**Looking through crystals that contain iron for a given formation energy**

The question is which of 15 crystals that contain iron reaches a formation energy of -1.535 eV/atom within 0.060 eV/atom. Each candidate gets its own PBEsol calculation in VASP 6.6.1.

For each candidate the table gives the known mean atomic mass.

| candidate | mean atomic mass (u) |
|---|---|
| Mn2Fe2Co (Cm) | 56.1 |
| Nb7Fe6 (R-3m) | 75.8 |
| Li4Fe3CoO8 (R-3m) | 23.9 |
| Fe3Si (Pm-3n) | 48.9 |
| CdFeSeS (Cm) | 69.8 |
| MnIn4FeO8 (F-43m) | 49.9 |
| Fe2PdPt (Cmmm) | 103.3 |
| Ti4FeCuIr2 (R-3m) | 86.9 |
| LiFeO2 (C2/m) | 23.7 |
| CrFeB2 (Pmc2_1) | 32.4 |
| Fe3Ag (Cu3Au type) | 68.9 |
| InFe2P (P2_1) | 64.4 |
| Sr2FeMoO6 (Fm-3m) | 42.3 |
| Fe2CoPd (Pmma) | 69.3 |
| Al3FeNi2 (P-3m1) | 42.4 |

Earlier results for crystals that contain iron show that those with a higher mean atomic mass mostly have a higher formation energy. I use this to guide the choice.

Starting with Ti4FeCuIr2, I obtain a formation energy of -0.601 eV/atom. Too high, so I move to a lower mean atomic mass and pick Mn2Fe2Co (56.1 u). The result is 0.023 eV/atom. Mn2Fe2Co did not behave as the rule of thumb predicts and moved the value away from the target. I conclude that the mean atomic mass is not everything and continue. To bring the value down I go to a lower mean atomic mass: LiFeO2 at 23.7 u gives -1.601 eV/atom. Going by a straight line through the last two results, the target lies near a mean atomic mass of 25.0 u. The closest remaining candidate is Li4Fe3CoO8, at 23.9 u, which gives -1.554 eV/atom. This is the crystal I was looking for.